At which strain along [100] under uniaxial stress does the minimum direct gap of TiS3 (P2_1/m) reach 0.54 eV, within 0.01 eV? I answer this question with calculations using r2SCAN+rVV10 in the unnamed plane-wave code. The available data are limited to the settings -2.4, -1.2, 0, +1.2 and +2.4 %.

A first calculation at −2.4 % yields 0.58 eV. I began at one end of the range of settings, and the result there was too high. All remaining candidates lie on the opposite side, so the second run uses −1.2 %. It gives 0.54 eV. That is close enough to 0.54 eV, and the search is complete.